This search looks for the share of Ag replaced by In that gives LiAg3 (Cu3Au type) a density of 6.36 g/cm³, within 0.10 g/cm³. All runs use r2SCAN in VASP 6.6.1. The available settings are 0, 66.7, 83.3 and 100 %, and no others can be run.

The first result, at 0 %, is 8.31 g/cm³. With the first run at one end of the range and its value too high, the remaining choices all lie on one side. Running 83.3 % gives 6.78 g/cm³. Going further in the same direction, the run at 100 % gives 6.40 g/cm³. This falls inside the tolerance, so the search is finished.

All runs mentioned so far are listed below in the order they were carried out.

\begin{tabular}{lr}
\hline
share replaced (\%) & density (g/cm³) \\
\hline
0 & 8.31 \\
83.3 & 6.78 \\
100 & 6.40 \\
\hline
\end{tabular}